The search asks which of 11 crystals of 5 elements has a transverse speed of sound of 2.69 km/s, within 0.07 km/s. The transverse speed of sound is calculated with PBEsol in the unnamed plane-wave code, one candidate at a time.

Values of the volume per atom for all candidates, taken from earlier calculations, appear in the following table.

| candidate | structure | volume per atom (Å³) |
|---|---|---|
| Ti2Al2Cu2PtIr | P-4m2 | 13.93 |
| SrAlGaGe2O8 | P3 | 14.88 |
| LaScAlGaO6 | R3 | 10.78 |
| SiGeSnPbO8 | Imm2 | 10.78 |
| Li4Cd2GeSnS8 | Pm | 21.62 |
| Al4In2Sb4AsP | Cm | 28.24 |
| Al2In2SbAsP2 | Pmm2 | 25.40 |
| BaSrZrPdO6 | F-43m | 13.14 |
| ZnHg3Te2SeS | Cm | 28.83 |
| ZnCu2SiSe2S2 | C2 | 19.05 |
| CdCu2SiTe3Se | Cm | 25.86 |

Among crystals of 5 elements, earlier results indicate that a larger volume per atom mostly goes with a lower transverse speed of sound, so the search was steered by the volume per atom of each candidate.

Calculating SiGeSnPbO8 first yields a transverse speed of sound of 3.59 km/s. Being above the target, this calls for a larger volume per atom. The next candidate is therefore ZnCu2SiSe2S2, whose volume per atom of 19.05 Å³ leads to 2.64 km/s. With this the search ended, since this crystal meets the target of 2.69 km/s, after two runs in total.